The task is to find, among 14 films that contain cobalt, a crystal whose density of states near the Fermi level is 1.50 states/eV per atom, with a tolerance of 0.03 states/eV per atom. Each candidate is calculated in turn using PBEsol in VASP 6.6.1.

The table below lists the mean nearest-neighbour distance of each candidate, taken from earlier calculations.

```
candidate	crystal structure	film	mean nearest-neighbour distance (Å)
AlCo(110)	CsCl type	4.0 Å	2.4517
AlGaCo2(110)	P4/mmm	4.0 Å	2.4466
CoCu(11-20)	R-3m	8.6 Å	2.3792
CoCuSn(11-20)	P6_3/mmc	6.4 Å	2.5570
Fe3CoNi(001)	–	13 Å, Co at the surface	2.4044
CoNi2Cu(110)	Pmm2	8.0 Å	2.3984
Co4NiPt2(100)	C2/m	8.5 Å	2.4137
Co2Ag(110)	I4/mmm	7.5 Å	2.3917
CoSi2(110)	–	10 Å, Co at the surface	2.2699
Co2Pd(001)	Immm	4.0 Å	2.4190
FeCo2Ni(100)	I-4m2	7.0 Å	2.4005
FeCo2WP2(100)	Pmn2_1	3.6 Å	2.2737
CoAg2Sn(100)	P4/nmm	4.1 Å	2.5694
FeCo(010)	Cmmm	15.9 Å	2.3948
```

The choice is guided by earlier results for films that contain cobalt, in which those with a larger mean nearest-neighbour distance mostly have a higher density of states near the Fermi level as well.

We start with CoCu(11-20). Its density of states near the Fermi level is 1.05 states/eV per atom. The result is below the target. We therefore move to a larger mean nearest-neighbour distance and take AlCo(110) (2.4517 Å), which gives 1.48 states/eV per atom. That matches the target, 1.50 states/eV per atom, and the search ends here.